### Selection of a crystal by maximum zone-centre phonon frequency without LO shift from crystals with the Heusler structure that contain platinum

Which of 10 crystals with the Heusler structure that contain platinum has a maximum zone-centre phonon frequency without LO shift of 246 cm⁻¹, within 7 cm⁻¹? The maximum zone-centre phonon frequency without LO shift is calculated with MACE-MPA-0 in MACE, one candidate at a time.

The candidates and their known mean atomic masses:

```
candidate  mean atomic mass (u)
Al2PtIr                     110
FeCoPt2                     126
TiZn2Pt                      93
FeNi2Pt                      92
TiHgPt2                     160
LiGa2Pt                      85
Al2CoPt                      77
LaTiPt2                     144
FePd2Pt                     116
HfPt2Sn                     172
```

The choice of the next candidate follows a trend from earlier results for crystals with the Heusler structure that contain platinum: where the mean atomic mass is higher, the maximum zone-centre phonon frequency without LO shift is mostly lower.

1. The search starts with HfPt2Sn, which gives 143 cm⁻¹.
2. The result falls short of the target. Next comes FeCoPt2, whose mean atomic mass is lower at 126 u. Result: 160 cm⁻¹.
3. The value is too low. The candidate LiGa2Pt has a lower mean atomic mass, 85 u, and its result is 320 cm⁻¹.
4. A straight line through the two latest results gives a mean atomic mass of about 104 u. Al2PtIr comes nearest with 110 u, and its result is 283 cm⁻¹.
5. This is too high, so the next candidate has a higher mean atomic mass: FePd2Pt, with 116 u. It gives 166 cm⁻¹.

After five runs, the search stops without a result. The target was 246 cm⁻¹. The results and the search rule place the mean atomic mass of the wanted crystal between 110 u and 116 u, and none of the remaining candidates has a mean atomic mass in this interval. The nearest value came from Al2PtIr, at 283 cm⁻¹.